The task: among 14 crystals of space group I4/mmm, find a crystal with an electronic permittivity of 4.08, within 0.20. VASP 6.6.1 with PBE calculates one candidate after another.

Earlier calculations provide the following values of the band gap for the candidates.

| candidate | band gap (eV) |
|---|---|
| Ba4ZrHfSn2O12 | 1.933 |
| Cd2SiO4 | 0.382 |
| Al2O3 | 4.322 |
| Zn2SiO4 | 1.432 |
| BaC2 | 1.626 |
| Ca4As2O | 1.217 |
| Ba2HfO4 | 3.451 |
| Ca4P2O | 1.275 |
| Ba2ZrO4 | 3.106 |
| Ce2ZrO6 | 1.907 |
| Cs2RbCl3 | 4.788 |
| Ba2TiO4 | 1.793 |
| Cs2InAuBr6 | 0.986 |
| Li2PtH4 | 1.888 |

Earlier results for crystals of space group I4/mmm guide the search. In these crystals, the electronic permittivity is mostly lower when the band gap is larger. Starting with Ba2TiO4, we find an electronic permittivity of 5.19. A larger band gap should bring the value down, so we try Ba2ZrO4 (3.106 eV) and find 4.49. The last two points, on a straight line, place the target near a band gap of 3.875 eV. We choose Ba2HfO4, whose band gap of 3.451 eV comes closest, and obtain 4.36. A linear estimate from the last two results points to a band gap near 4.194 eV. The closest remaining candidate is Al2O3 (4.322 eV), which yields 2.70. The results collected so far and the rule behind the search point to a band gap between 3.451 eV and 4.322 eV. The untried candidates do not reach into this window, so the search closes without a find. Of the crystals computed, Ba2HfO4 comes closest, with 4.36.